Finding the share of Sb replaced by As at which Mg3Sb2 (P-3m1) reaches a given lattice parameter c

The task is to find the share of Sb replaced by As at which Mg3Sb2 (P-3m1) has a lattice parameter c of 7.03 Å, within 0.03 Å. For this, calculations are made with PBE in VASP. Runs are restricted to a fixed set of settings, namely 0, 25, 50, 75 and 100 %.

At 25 %, the first run gives 7.16 Å. This value is too high. From a single run it cannot be told in which direction to go, so a second run is made at 50 %. It gives 7.04 Å. The target is therefore met within the tolerance, and the search ends here after two runs.